Which of 11 crystals that contain hafnium has a Young's modulus of 465.55 GPa, within 10.00 GPa? This was determined by calculating the Young's modulus of one candidate at a time in UPET with PET-MAD-S 1.6.

Values of formation energy known from earlier calculations are listed below for each candidate:

| candidate | structure | formation energy (eV/atom) |
|---|---|---|
| HfTiGe2 | Pmma | −0.440 |
| Hf3TaC4 | P4/mmm | −1.036 |
| HfTi2TaN4 | Pmm2 | −1.758 |
| Hf2SiSn | P2_1/m | −0.544 |
| Hf5TiC6 | C2/m | −1.096 |
| Zr4HfTi3Si8 | Pm | −0.884 |
| HfTi2CN2 | Immm | −1.697 |
| Hf2VCN2 | P3m1 | −1.484 |
| HfNbN2 | Pmm2 | −1.520 |
| HfTiS4 | Pc | −1.500 |
| HfSnTe2S2 | Imma | −0.791 |

For crystals that contain hafnium, earlier results show that a higher formation energy mostly goes with a lower Young's modulus. This was used to guide the choice.

A first calculation for HfTiS4 yields 118.69 GPa.

This is too low, so a crystal with a lower formation energy is taken next: HfTi2CN2, with a formation energy of −1.697 eV/atom. It gives 403.24 GPa.

A straight line through the last two results puts the target at a formation energy of about −1.740 eV/atom. Of the remaining candidates, HfTi2TaN4 comes nearest (−1.758 eV/atom), and it gives 456.69 GPa.

The result lies within tolerance, so this is the crystal being searched for.